The task is to find a crystal with a band gap of 8.03 eV, within 0.30 eV, among 11 crystals that contain silicon. Each candidate is calculated separately with PBE0@PBE in GPAW. The structures used here come from an earlier relaxation with PBE.

The following table gives the known mean atomic mass of each candidate.

```
candidate     structure  mean atomic mass (u)
Zr2HfSi2GeN8         Pm                 42.99
Mg4SiGe            R-3m                 32.99
SiGeS4              I-4                 38.16
ZnSiN2           Pna2_1                 30.37
ZrSiO4            F-43m                 30.55
Si5Sn              Imm2                 43.19
ZnSiN2              R3m                 30.37
SiO2                 Cc                 20.03
SiO2               Ima2                 20.03
SnSiO4            F-43m                 35.13
Si6GeSn              P1                 44.98
```

Among crystals that contain silicon, a higher mean atomic mass has in earlier results mostly gone together with a smaller band gap. The search draws on this tendency.

For SiGeS4, the first candidate, the calculation yields 4.14 eV.

This is too low, so a crystal with a lower mean atomic mass comes next. It is ZnSiN2 (Pna2_1), with a mean atomic mass of 30.37 u, and it gives 5.37 eV.

Too low a result points to a crystal with a lower mean atomic mass. The choice is SiO2 (Cc), with 20.03 u. It yields 8.15 eV.

The target is reached with SiO2 (Cc), which gives 8.15 eV.